**Screening crystals of space group P2/c for a target maximum zone-centre phonon frequency without LO shift**

Target: a maximum zone-centre phonon frequency without LO shift of 463.79 cm⁻¹, within 20.00 cm⁻¹, among 11 crystals of space group P2/c. Candidates are run one by one with r2SCAN in the unnamed code. The table lists the volume per atom of every candidate, taken from earlier calculations.

\begin{tabular}{lr}
\hline
candidate & volume per atom (Å³) \\
\hline
YTaO4 & 12.268 \\
NbTlO4 & 12.828 \\
MgWS4 & 20.504 \\
TaInO4 & 12.092 \\
ScTaO4 & 11.644 \\
MgWSe4 & 23.722 \\
ScNbO4 & 11.637 \\
YNbO4 & 12.217 \\
ZrHfO4 & 14.183 \\
NbInO4 & 12.095 \\
AgAuTe4 & 29.450 \\
\hline
\end{tabular}

Earlier results show a pattern for crystals of space group P2/c. Those with a larger volume per atom mostly have a lower maximum zone-centre phonon frequency without LO shift, which guides the next pick.

For ZrHfO4, the first candidate, the result is 797.63 cm⁻¹. Above the target. A larger volume per atom is tried with MgWSe4 (23.722 Å³), which gives 274.47 cm⁻¹. A linear estimate gives a volume per atom of about 20.270 Å³. The closest remaining candidate is MgWS4, at 20.504 Å³, with 456.00 cm⁻¹. That matches the target of 463.79 cm⁻¹, so this is the crystal sought. The search ends after three runs.